This experiment searches 10 crystals of two elements for a Fermi velocity of 3.30 ×10⁵ m/s, with a tolerance of 0.30 ×10⁵ m/s. The Fermi velocity of each candidate is obtained separately with PBEsol in Quantum ESPRESSO 7.5. The table below lists the volume per atom of each candidate, taken from earlier calculations.

```
candidate,structure,volume per atom (Å³)
FeCo3,R-3m,10.6
PtRu,WC type,14.2
Nb2Cu,P4/mmm,17.5
MoSi2,fluorite,16.2
PtSn,NiAs type,20.0
TiH,P4_2/mmc,9.7
InP,WC type,21.0
LiCd,Fd-3m,18.0
ScB2,P6/mmm,9.8
AlSb,R-3m,22.4
```

Earlier work on crystals of two elements shows that a larger volume per atom is mostly found together with a higher Fermi velocity, and this is used to direct the search.

First to be calculated is MoSi2, with 4.46 ×10⁵ m/s.

Too high. Moving to a smaller volume per atom, the search takes PtRu, whose volume per atom is 14.2 Å³, and obtains 3.65 ×10⁵ m/s.

This is too high, so a crystal with a smaller volume per atom is taken next: FeCo3, with 10.6 Å³. It gives 3.12 ×10⁵ m/s.

This crystal is therefore the one sought, and no further candidates are examined.